The share of P replaced by Sb at which InP (zinc blende) reaches the wanted mean nearest-neighbour distance

In this part we want to find the share of P replaced by Sb at which the mean nearest-neighbour distance of InP (zinc blende) reaches 2.6835 Å, within 0.0100 Å. To answer this we ran calculations with PBEsol in VASP 6.6.1. The calculations could be done at 0, 25, 50, 75 and 100 % only.

The run at 100 % comes out at 2.8246 Å. The value from the first run, at the extreme setting, was too high. With only one direction left to go, we moved on to 75 %. This run gave 2.6829 Å. This is close enough to 2.6835 Å, and we are done after two runs. To hit 2.6835 Å exactly, interpolation between the runs suggests a setting of about 75.1 %.